The question here is at which pressure the volume per atom of YSe (rock salt) reaches 23.57 Å³, within 0.02 Å³. We answer it with PBE calculations in ABINIT. The available settings are limited to 0, 0.5, 1 and 1.5 GPa.

Our first try is at 0.5 GPa, which gives 23.86 Å³. Our current value is too high, and pressure lowers the volume per atom. The search therefore moves to 1.5 GPa, which gives 23.58 Å³. This is close enough to the target, and no further runs are needed.